For ScInO3 (R3c), which pressure gives a minimum direct gap of 3.092 eV, within 0.020 eV? We answer this with calculations in VASP 6.6.1, using PBEsol. Runs are possible at 0, 5, 10, 15 and 20 GPa and at no other settings.

We begin at 0 GPa, which gives 2.818 eV. With the first run already at an end of the range and its value too low, there was just one direction left to go. Moving that way to 5 GPa gave 2.969 eV. A straight line through the last two runs reaches the target at about 9.1 GPa. The nearest available setting is 10 GPa, which gives 3.100 eV. Since this is close enough to 3.092 eV, the search ends at this point.